Adjusting the pressure to bring HfSeS (C2/m) to a target density

Search for the pressure that brings the density of HfSeS (C2/m) to 6.99 g/cm³, within 0.05 g/cm³, using PET-MAD-S 1.6+D3(BJ) calculations in UPET 0.3.1. Calculations are limited to the settings 0, 1.5, 3, 4.5 and 6 GPa.

Run 1, at 0 GPa, gives 6.66 g/cm³. As the value is too low and pressure raises the density, the search moves to 1.5 GPa. This gives 7.01 g/cm³. This is close enough to 6.99 g/cm³, so the search ends here, after two runs. For exactly 6.99 g/cm³, interpolation between the runs gives a setting of about 1.41 GPa.